This exercise finds the strain along [11-20] under uniaxial stress giving GaIn3Se4 (P3m1) a minimum direct gap of 0.842 eV, within 0.008 eV. All runs are r2SCAN+D3(BJ) calculations in VASP 6.6.1. Only the settings -2.4, -1.6, -0.8 and 0 % are available for runs.

Starting at -1.6 % gives 0.892 eV.
Since the value is too high and the direction is unknown, we try -0.8 %. This gives 0.839 eV.
This falls within the tolerance. The search is complete after two runs.
The exact value 0.842 eV would lie at about -0.845 %, interpolating between the runs.